GaInSe2 (I222): steering its volume per atom with the biaxial strain in the (001) plane

The task is to find the biaxial strain in the (001) plane at which GaInSe2 (I222) has a volume per atom of 26.29 Å³, within 0.06 Å³. Calculations with PBE, run in VASP 6.6.1, provide the answer. The available runs cover -2, -1, 0, +1 and +2 % and nothing in between.

The first run, at 0 %, gives 26.73 Å³. The value so far is too high. Since stretching a crystal usually gives it more volume, the next setting to try is -2 %, which gives 26.11 Å³.

A linear estimate based on the last two runs lands at about -1.4 %, so the next run uses -1 %, the nearest available setting. It gives 26.41 Å³. The search ends without a match. The target, 26.29 Å³, falls between the results for -2 % and -1 %, two adjacent settings, yet both miss it by more than the tolerance. The nearest result is 26.41 Å³, from -1 %. Drawing a straight line between the two results puts the target at roughly -1.4 %.

The following table collects each run described so far, from first to last.

| strain (%) | volume per atom (Å³) |
|---|---|
| 0 | 26.73 |
| -2 | 26.11 |
| -1 | 26.41 |